### The hunt for a set Young's modulus among crystals that contain bismuth

Which of 16 crystals that contain bismuth has a Young's modulus of 93 GPa, within 2 GPa? Calculations with PET-OMat-S+D3(BJ) in UPET 0.3.1, one candidate at a time, can find out.

Previous calculations supply the volume per atom for all of the candidates, collected here.

```
candidate	volume per atom (Å³)
BiSb3S6 (R3m)	24.25
Al12BiSb2As3P6 (P1)	23.04
TaNb2BiO10 (P-4)	14.20
InBi2SbTe4Se2 (Cm)	30.43
Bi7SbTe12 (R3m)	33.60
BiSb3Te6 (C2/m)	32.47
Bi3Sb3Te5Se4 (Cm)	30.57
BiSbTeSe2 (P2/m)	29.08
BiSbI6 (R-3)	41.23
InBiSb6Te12 (Pm)	31.78
Bi2S3 (R-3m)	25.55
ScBi2SbTe3S3 (Cm)	28.09
Bi3Sb3Te3Se4S2 (P1)	28.46
CaMg2BiAs (P3m1)	25.84
Al5BiSb4 (R3m)	29.71
ZrTiCo2Bi2 (P-4m2)	18.55
```

Guided by earlier results for crystals that contain bismuth, the search relies on the finding that those with a larger volume per atom mostly show a lower Young's modulus. The first candidate is InBi2SbTe4Se2, and its Young's modulus comes out as 44 GPa. Below the target, then. Next in line is Al12BiSb2As3P6, chosen for its smaller volume per atom of 23.04 Å³, and it gives 92 GPa. This crystal fits, and the search ends here.